# On the shear strain between [1-100] and [11-20] required for a given mean nearest-neighbour distance of MoN (NiAs type)

For MoN (NiAs type), the shear strain between [1-100] and [11-20] is sought at which the mean nearest-neighbour distance comes to 2.1790 Å, within 0.0004 Å. Each run is a calculation with PW91 in SIESTA 5.4.2. The set of settings at which calculations were possible is limited to 0, +2.25, +4.5 and +6.75 %.

Calculated at 0 %, the value is 2.1822 Å. A value that is too high at an extreme setting leaves only one direction open. Accordingly, +2.25 % was examined next, and it gave 2.1788 Å. With this result inside the tolerance, the search is complete after two runs.